Tuning the Fermi velocity of MgNiBi (half-Heusler) by pressure

The aim is to find the pressure that brings the Fermi velocity of MgNiBi (half-Heusler) to 7.10 ×10⁵ m/s, to within 0.01 ×10⁵ m/s. Calculations use r2SCAN in VASP 6.6.1. Any run has to use one of 0, 1, 2 and 3 GPa.

A first run at 0 GPa returns 6.91 ×10⁵ m/s. Because the first run already sat at one end of the range and came out too low, the search can only move to one side. With 1 GPa, the result is 7.01 ×10⁵ m/s. A straight line through the last two runs reaches the target at about 1.9 GPa. The nearest available setting is 2 GPa, which gives 7.10 ×10⁵ m/s. Since this falls within the tolerance, no further run is needed.